The question is which of 13 crystals that contain indium has a formation energy of -2.4101 eV/atom, within 0.0900 eV/atom. I answer it by calculating the candidates one after another with PBEsol in VASP 6.6.1. The candidates are listed below with their known values of mean atomic mass.

```
candidate            mean atomic mass (u)
Mn6GaInC2 (R-3m)                    53.82
Al2GaInO6 (Pm)                      33.45
InFeCo2 (P4/mmm)                    72.13
In2Ag2Au3Bi3 (C2/m)                166.32
In5Ag4AuSn2 (Cm)                   120.00
InAgGe2O6 (R-3)                     46.39
In2Ag7Au2Sn (Amm2)                 124.78
In6Sb3As2P (P3m1)                  102.92
YGaIn2O6 (R3)                       48.43
In3SbN2 (P3m1)                      82.37
Sc3AlIn2N6 (Cm)                     39.63
In6Sb3AsP2 (Pmm2)                   99.26
Al2Ga2InN5 (Cm)                     37.83
```

For crystals that contain indium, the formation energy is mostly higher where the mean atomic mass is higher, according to earlier results. This guided my choice.

The first calculation, for In2Ag7Au2Sn, gives 0.0161 eV/atom. Above target, so the next candidate is Al2Ga2InN5, with a lower mean atomic mass of 37.83 u. It gives -0.8230 eV/atom. The value is above the target. I therefore chose Al2GaInO6, with its lower mean atomic mass of 33.45 u, and got -2.3685 eV/atom. This is the crystal I was looking for, so the search ends after three runs.